This search targets a density of 11.31 g/cm³ (within 0.03 g/cm³) for PtS (P4_2/m) by varying the share of S replaced by Se. All runs use r2SCAN in VASP 6.6.1. Only the settings 0, 12.5, 50, 75 and 100 % could be computed, so the answer has to be chosen from among them.

At 0 %, the first calculation yields 10.96 g/cm³. My first result, obtained at one limit of the settings, was below the target. With only one direction left to explore, I ran 12.5 % next and obtained 11.03 g/cm³.

Moving on in the same direction to 75 %, since the last step fell short, I find 11.37 g/cm³. Since the results at 12.5 % and 75 % bracket the target, I choose 50 %, between them, and obtain 11.20 g/cm³. The search ended without a match. Between the adjacent settings 50 % and 75 %, the result passes through 11.31 g/cm³, but neither run falls within the tolerance. Of the two, 75 % comes closest with 11.37 g/cm³. Interpolating linearly, I estimate that the target corresponds to about 66 %.